Matching a desired band gap within crystals that contain sulfur

Which of 10 crystals that contain sulfur has a band gap of 2.135 eV, within 0.090 eV? To answer this, the band gap is calculated candidate by candidate at the DD-r2SCANH level using the unnamed plane-wave code. The crystal structures had previously been relaxed with rVV10. The candidates and their known values of the mean atomic mass are given in the following table.

| candidate | structure | mean atomic mass (u) |
|---|---|---|
| AgCSN | P2_1/m | 41.49 |
| Zn5HgS6 | P1 | 59.99 |
| Cu2C2SN2O | Pm | 28.40 |
| Ag2C2SN2O | Pm | 39.48 |
| Na2C2SN2O | Pm | 18.26 |
| ZnHg2S3 | P1 | 93.79 |
| Zn2HgS3 | P1 | 71.25 |
| ZnS | P6_222 | 48.72 |
| HgS | P3_221 | 116.33 |
| Au2C2SN2O | Pm | 61.75 |

Among crystals that contain sulfur, previous calculations show that a higher mean atomic mass generally accompanies a smaller band gap. The selection is informed by this correlation. The initial calculation, for Na2C2SN2O, returns a band gap of 6.975 eV. With the value too high, a higher mean atomic mass is sought, and HgS (116.33 u) is selected. It returns 2.180 eV. This crystal therefore meets the criterion of 2.135 eV, and the search concludes after two runs.